Task: find the strain along [001] under uniaxial stress at which the isotopically pure lattice thermal conductivity at 300 K of FeS2 (Pnnm) reaches 78.70 W/(m K), within 0.10 W/(m K). Calculations with PET-OMAD-S+D3(BJ) in UPET answer this. The available settings are -1.5, 0, +1.5 and +3 %, and nothing in between can be run.

The first run, at +3 %, gives 67.87 W/(m K). Already at an end of the range, the first run gave a value that is too low. That leaves settings on one side only. Next is 0 %, which gives 78.50 W/(m K). The change helped but did not suffice. At -1.5 %, further along, the value is 78.76 W/(m K). That is within the tolerance of the target, so the search ends. Between the runs, exactly 78.70 W/(m K) would fall near -1.15 %.